We searched 12 crystals of space group P2/m for a lattice parameter b of 3.7308 Å (within 0.0200 Å). The lattice parameter b of each candidate was computed in turn with r2SCAN+D3(BJ) in the unnamed plane-wave code. The mean atomic mass of each candidate is already available, as the following table shows.

\begin{tabular}{lr}
\hline
candidate & mean atomic mass (u) \\
\hline
ZrTaSn2Se8 & 95.1 \\
BiSbSe2S & 104.1 \\
TiSeS & 53.0 \\
HfSeS & 96.5 \\
PtSnSe2S2 & 89.3 \\
GeSeS & 61.2 \\
NbSnS4 & 56.6 \\
Hf3TaSe6S2 & 104.5 \\
ZrSeS & 67.4 \\
Bi4Te3S3 & 131.5 \\
Al4Se3S3 & 44.1 \\
Ga4Se3S3 & 61.2 \\
\hline
\end{tabular}

In earlier results for crystals of space group P2/m, candidates with a higher mean atomic mass mostly also had a larger lattice parameter b, so we let the mean atomic mass steer the search.

1. The search starts with Al4Se3S3, which gives 3.5609 Å.
2. The result falls short of the target, which points to a higher mean atomic mass. We therefore take ZrSeS (67.4 u) and obtain 3.7262 Å.

This meets the target of 3.7308 Å within the tolerance, so the search ends with this crystal.